### Which of the crystals of four elements has the wanted maximum zone-centre phonon frequency without LO shift

Question: which of the 12 crystals of four elements reaches a maximum zone-centre phonon frequency without LO shift of 424.6 cm⁻¹, within 20.0 cm⁻¹? It is answered by calculating one candidate at a time with PBE in the unnamed plane-wave code.

Earlier calculations give the following values of bulk modulus for the candidates.

| candidate | structure | bulk modulus (GPa) |
|---|---|---|
| Zr2NbMoC4 | C2/m | 268.9 |
| BaSnSO2 | P4/mmm | 87.1 |
| LiTi2BiO6 | P4/mmm | 177.7 |
| GdPdRuSi2 | I-4m2 | 142.7 |
| B4SbAs2P | Pmm2 | 127.1 |
| AlGa2In2Sb5 | R3m | 41.5 |
| Ba2SrZr3O9 | P4/mmm | 150.6 |
| BaMgCd4Sb4 | P2/m | 36.9 |
| KScTi2O6 | Fm-3m | 178.3 |
| LuYTa2O8 | C2 | 150.5 |
| Cs3La3Si2Cl4 | Cc | 17.6 |
| K2Li2GeSe4 | Fddd | 23.3 |

For crystals of four elements, earlier results suggest that a higher bulk modulus mostly comes with a higher maximum zone-centre phonon frequency without LO shift. The candidates are picked with this in mind. First comes Cs3La3Si2Cl4. Its maximum zone-centre phonon frequency without LO shift is 295.9 cm⁻¹. Since the value is too low, the search moves to a higher bulk modulus. The choice is AlGa2In2Sb5 (41.5 GPa), which gives 300.5 cm⁻¹. The result lies below the target, so B4SbAs2P, whose bulk modulus is higher at 127.1 GPa, is tried. It gives 738.1 cm⁻¹. By a linear estimate from the last two results, the target lies at a bulk modulus near 65.8 GPa. Closest among the rest is BaSnSO2, at 87.1 GPa, which gives 435.5 cm⁻¹. Match found. The search is complete after four runs.